The target is a density of 5.20 g/cm³ ± 0.01 g/cm³ for SiSn2C (P3m1). The strain along [0001] under uniaxial stress is varied, and each setting is evaluated with PET-OMat-S in UPET. Of all conceivable settings, runs are possible only at -1.2, 0, +1.2 and +2.4 %.

An initial calculation at 0 % resulted in 5.23 g/cm³. Because stretching a crystal usually lowers its density, a result that is too high indicates on which side the next setting lies. +2.4 % was therefore run, giving 5.17 g/cm³. A straight line through the last two runs reaches the target at about +1.2 %. The nearest available setting, +1.2 %, gave 5.20 g/cm³. This is within the tolerance of the target, and the search was ended after three runs.

The following table collects every run described in this section, ordered as they were made.

| strain (%) | density (g/cm³) |
|---|---|
| 0 | 5.23 |
| 2.4 | 5.17 |
| 1.2 | 5.20 |